Picking one of the crystals of three elements by its mean nearest-neighbour distance

Which of 9 crystals of three elements has a mean nearest-neighbour distance of 2.811 Å, within 0.020 Å? The mean nearest-neighbour distance is calculated with PBEsol in VASP 6.6.1, one candidate at a time.

Each candidate's mean atomic mass is known beforehand:

\begin{tabular}{lr}
\hline
candidate & mean atomic mass (u) \\
\hline
Ge2Pb9C (P3m1) & 168.5 \\
LaAl2Ag (P4/nmm) & 75.2 \\
Zn4TeSe3 (Amm2) & 78.3 \\
W3MoO12 (Pmm2) & 52.5 \\
In3AgAu2 (R3m) & 141.0 \\
Cd4HgTe5 (Imm2) & 128.8 \\
Mg4CuS5 (I4/mmm) & 32.1 \\
Y4S5O (P2\_12\_12) & 53.2 \\
ZnCdO2 (P4/mmm) & 52.4 \\
\hline
\end{tabular}

For crystals of three elements, earlier results suggest that mean atomic mass and mean nearest-neighbour distance rise together: a higher mean atomic mass usually means a larger mean nearest-neighbour distance. This is how the candidates are chosen.

First calculated: Y4S5O, giving 2.477 Å. Too low, so a higher mean atomic mass is wanted next. Zn4TeSe3, with 78.3 u, gives 2.464 Å. Against expectation, the result for Zn4TeSe3 is further off. So more than the mean atomic mass matters, and we keep searching. Since the value lies below the target, we take Cd4HgTe5, whose mean atomic mass is higher at 128.8 u. Its result is 2.812 Å. That matches the target 2.811 Å within the tolerance, and the search ends after three runs.